Crystals that contain aluminium screened for a target mean nearest-neighbour distance

Which of 10 crystals that contain aluminium has a mean nearest-neighbour distance of 2.68 Å, within 0.03 Å? The mean nearest-neighbour distance is calculated with WC in GPAW, one candidate at a time. Known mean atomic masses of the candidates:

```
candidate	structure	mean atomic mass (u)
Al2InSb3	P3m1	89.01
Al2AsP	P-4m2	39.96
HfAlIrRu	F-43m	124.69
AlCo	R-3m	42.96
Al2Ir	P4/mmm	82.06
AlN	rock salt	20.49
Al2GaAs3	P3m1	58.08
ScAlGaInO6	R3	35.25
ZnAlGaO4	Imma	32.30
AlCo	P2_13	42.96
```

Previous results show that, for crystals that contain aluminium, the mean atomic masses and mean nearest-neighbour distances mostly rise together: a higher mean atomic mass goes with a larger mean nearest-neighbour distance. The choice was made accordingly.

Starting with Al2AsP, a mean nearest-neighbour distance of 2.40 Å is obtained. Since the result is too low, Al2Ir follows, its mean atomic mass being higher at 82.06 u. It gives 2.55 Å. From a straight line through the latest two points, a mean atomic mass of about 118.55 u is expected. HfAlIrRu (124.69 u) is calculated next: 2.70 Å. This result meets the target of 2.68 Å, so the crystal sought has been found, after three runs.